Which biaxial strain in the (10-10) plane puts the mean nearest-neighbour distance of CdHgTeS (R3m) at 2.602 Å, within 0.001 Å? Calculations with PBEsol in GPAW 26.7.0 settle it. Runs are only available at -1.5, -0.75, 0, +0.75 and +1.5 %.

Starting at 0 %: 2.613 Å. The value is too high, and since stretching a crystal usually moves its atoms apart, the next run uses −0.75 %. It gives 2.606 Å. Drawing a straight line through the last two results gives about −1.18 %. At −1.5 %, the closest setting, the result is 2.600 Å. So the search ends without a match. Between neighbouring settings −1.5 % and −0.75 % the result passes 2.602 Å, but neither is close enough. Best is −1.5 %, giving 2.600 Å. Interpolating linearly, 2.602 Å would be reached at about −1.25 %.

For reference, here are all the runs in the order they were made.

| strain (%) | mean nearest-neighbour distance (Å) |
|---|---|
| 0 | 2.613 |
| −0.75 | 2.606 |
| −1.5 | 2.600 |